The aim was to find the share of P replaced by As at which AlP (zinc blende) has a maximum zone-centre vibration frequency of 423.00 cm⁻¹, to within 3.00 cm⁻¹, using PBEsol calculations in the unnamed plane-wave code. Calculations are available only at 0, 25, 50, 75 and 100 %, so the answer is limited to these settings.

We started at 0 %, which gives 434.11 cm⁻¹. With the first run at an extreme setting giving too high a value, there was only one way to go, and 25 % was run next, giving 423.17 cm⁻¹. This is within the tolerance, which ends the search after two runs.